**Looking for a target elastic constant C33 among crystals that contain sulfur**

Using PET-OMat-S in UPET, we calculate the elastic constant C33 of 15 crystals that contain sulfur one by one until one comes within 8.0 GPa of 130.1 GPa. The table below lists the mean nearest-neighbour distance for each candidate, as found in earlier calculations.

```
candidate   structure  mean nearest-neighbour distance (Å)
Na2LiCuS2       P-6m2                                 2.54
TaSN           P4/nmm                                 2.29
CuHgTeS           R3m                                 2.45
Mg2Cd3SeS4        R3m                                 2.54
PrVSO2         P4/mmm                                 2.25
Mg5TeSe2S2        R3m                                 2.54
MgPbSeS          P3m1                                 2.60
ZnPbS2           P3m1                                 2.49
ScAgS2            R3m                                 2.52
Pb5Se4S          R-3m                                 3.08
CdS          wurtzite                                 2.57
Mg2ZnCdS4        P3m1                                 2.44
Y2MoGeS8        I-4m2                                 2.31
CdHg4S5          P3m1                                 2.59
Zn3Cd2SeS4        R3m                                 2.42
```

Among crystals that contain sulfur, a larger mean nearest-neighbour distance has mostly gone together with a lower elastic constant C33 in earlier results, which helps guide the choice here. First up is Mg2Cd3SeS4, with an elastic constant C33 of 87.1 GPa. Since that falls short, we go for a smaller mean nearest-neighbour distance. Mg2ZnCdS4, with a mean nearest-neighbour distance of 2.44 Å, gives 96.5 GPa. Too low, so the next candidate should have a smaller mean nearest-neighbour distance. We take Y2MoGeS8 (2.31 Å) and get 126.8 GPa. So this crystal matches within the tolerance, and the search stops here.